## A target density among crystals that contain silicon

Which of 10 crystals that contain silicon has a density of 3.13 g/cm³, within 0.30 g/cm³? We calculated the density one candidate at a time with PET-OMat-S in UPET 0.3.1.

We already had the mean atomic mass of each candidate, listed here.

```
candidate   structure  mean atomic mass (u)
Si3N4           I-43d                 20.04
Zr2SiGe          Pmmm                 70.79
W3MoSi7Ge          Pm                 76.39
SnSiO4             C2                 35.13
VIrSi           P-62m                 90.42
SiGe2Sn3C2       P3m1                 69.19
LaMnRuSi2       I-4m2                 70.22
Hf4Si3Ge         P2/m                108.86
AlFe3Si         Pm-3m                 44.52
CoPdSi          P-62m                 64.48
```

For crystals that contain silicon, earlier results show a higher density mostly where the mean atomic mass is higher, so this trend guides the search. For Zr2SiGe, the first candidate, the density is 6.26 g/cm³. Too high, so a lower mean atomic mass was needed next. AlFe3Si, with a mean atomic mass of 44.52 u, yields 5.15 g/cm³. The value is above the target, and the next candidate therefore has a lower mean atomic mass. For Si3N4, with 20.04 u, the result is 3.41 g/cm³. The target, 3.13 g/cm³, is thus matched within the tolerance, and the search ends with this crystal after three runs.